Runs with PBE in VASP are to find the pressure at which the mean nearest-neighbour distance of Si3Ge5 (P3m1) is 2.4048 Å, within 0.0010 Å. Settings other than 0, 0.5, 1, 1.5 and 2 GPa cannot be run.

At 0 GPa the result is 2.4264 Å.

Value too high. Because pressure usually brings the atoms closer together, the search moves to 1 GPa. Result: 2.4154 Å.

The last two points, joined by a straight line, give about 1.96 GPa. Closest available is 2 GPa, giving 2.4049 Å.

The target of 2.4048 Å is met within tolerance, so the search stops here.